## Choosing the pressure for a target lattice parameter a in CdGeAs4P2 (P-6m2)

For CdGeAs4P2 (P-6m2), we search for the pressure that gives a lattice parameter a of 3.5162 Å, with a tolerance of 0.0070 Å. The calculations use PBEsol in GPAW. Calculations are limited to this set: 0, 3, 6 and 12 GPa.

At 0 GPa, our first calculation gives 3.5999 Å.

We know that pressure usually shortens the lattice parameters. With the current value too high, that points towards 6 GPa, and the run there gives 3.5205 Å. This value is close enough to the target, and we stop after two runs.